# A search over the pressure for a target mean nearest-neighbour distance in W2MoSi6 (C222)

For W2MoSi6 (C222), the task is to find the pressure at which the mean nearest-neighbour distance comes to 2.508 Å, give or take 0.002 Å. The runs were done with PET-OMat-S+D3(BJ) in UPET 0.3.1. Since the calculations can only be done at 0, 2.5, 5 and 10 GPa, the question really comes down to which of these settings gets closest.

A first run at 0 GPa gives 2.542 Å.
The current result is too high, and pressure usually brings the atoms closer together. Putting those two together, the next setting to try was 5 GPa. It gave 2.525 Å.
Drawing a straight line through the last two results puts the target at roughly 10.0 GPa. The closest setting I could use is 10 GPa, and it gives 2.509 Å.
That is close enough to 2.508 Å, so no further runs were needed.